This part looks for the strain along [010] under uniaxial stress that gives Rb2Ni3S4 (Fmmm) a mean nearest-neighbour distance of 2.4375 Å, within 0.0010 Å. All runs use PET-OMat-S+D3(BJ) in UPET 0.3.1. Calculations are only available at the following settings: -2.25, -1.5, -0.75 and 0 %.

To begin with, we calculate at -2.25 % and get 2.4299 Å. So far the result is too low. We know that stretching a crystal usually moves its atoms apart, and that points the search toward -0.75 %. The run with -0.75 % gave 2.4456 Å. The linear estimate from the last two runs is about -1.52 %. The nearest setting we can use is -1.5 %, and it gives 2.4378 Å. That is within the tolerance, so the search stops here.